**Finding the strain along [010] under uniaxial stress that gives GeSn3O8 (P2) a wanted band gap**

At which strain along [010] under uniaxial stress does the band gap of GeSn3O8 (P2) reach 2.07 eV, within 0.01 eV? This is answered with rSCAN calculations in VASP. Only the following settings can be run: -1, 0, +1 and +2 %.

Starting at 0 %, the value comes out as 2.04 eV. This is too low, and one run does not show which way to go, so a second run is made at +2 %. It gives 1.97 eV. Drawing a straight line through the last two points puts the target near -0.9 %. We run at -1 %, the closest setting, and get 2.07 eV. This is within the tolerance, so the search stops here.